## Search over share of As replaced by P for a chosen density of Al2In3As5 (Imm2)

I want the share of As replaced by P that brings the density of Al2In3As5 (Imm2) to 3.82 g/cm³, within 0.05 g/cm³, and I find it through SevenNet-0 calculations in SevenNet 0.13.0. The available settings are 0, 20, 60, 80 and 100 %. I cannot run the calculation at any other value.

The first run, at 80 %, gives 4.05 g/cm³.

This is too high. To learn which way to move, I run a second point at 20 %, which gives 4.60 g/cm³.

That moved away from the target. I turn around and try 100 %, which gives 3.84 g/cm³.

With that, the target is met and no further runs are needed.